A search was made for the biaxial strain in the (100) plane at which the density of ZnCoPdPt (Pmm2) equals 12.869 g/cm³ to within 0.030 g/cm³, using PBE as implemented in the unnamed plane-wave code. Only the settings -2, -1, 0, +1 and +2 % can be examined, as the runs are restricted to these values.

A first run at 0 % produces 12.591 g/cm³.

It is known that stretching a crystal usually lowers its density. As the result so far was too low, the search continued with -1 %, yielding 12.738 g/cm³.

According to a linear estimate from the last two runs, the target lies near -1.9 %. At -2 %, the nearest setting available, the calculation yields 12.871 g/cm³.

That result falls within the tolerance, which brought the search to an end.